The pressure at which the Poisson's ratio of BaO (rock salt) reaches 0.315, within 0.002, was determined by calculations with PET-OMAD-S in UPET 0.3.1. The answer has to be looked for among 0, 1.5, 3 and 6 GPa, since runs are possible at these settings only.

A first run was made at 1.5 GPa and gave 0.285.

Too low a value was obtained, and one run does not show which way to go. A second run at 6 GPa gave 0.316.

With this result the target of 0.315 is reached within the tolerance, and the search was ended after two runs.